# Finding the pressure that gives ZrC (NiAs type) the density we want

For ZrC (NiAs type), we look for the pressure that brings the density to 6.83 g/cm³, within 0.02 g/cm³. Each run uses r2SCAN in VASP 6.6.1. Here the calculations cover 0, 5, 10 and 15 GPa and no other settings.

Running first at 0 GPa, we get 6.57 g/cm³. Right now we are too low. Here the physics helps: pressure raises the density. That points us to 5 GPa, which gives 6.71 g/cm³. A straight line through our last two results says about 9.3 GPa. We pick 10 GPa, the setting nearest to it, and get 6.84 g/cm³. That falls inside the tolerance around the target, and we are done after three runs.